The biaxial strain in the (001) plane is varied for MgSb2O6 (P4_2/mnm). The aim is a minimum direct gap of 2.77 eV, with a tolerance of 0.02 eV. GPAW computes each run with GLLB-SC. All structures had been relaxed with PBE before this step. We can run the calculation at -1.5, 0, +1.5 and +3 %, and at no other setting.

A run at -1.5 % comes first. It returns 3.22 eV. An extreme setting was tried first. The value there is too high. Only one direction is left open. Setting +1.5 % is run next. It yields 2.91 eV.

A straight line through the last two runs reaches the target at about +2.9 %. The nearest available setting is +3 %. It gives 2.76 eV. This matches the target of 2.77 eV within the tolerance. The search ends after three runs.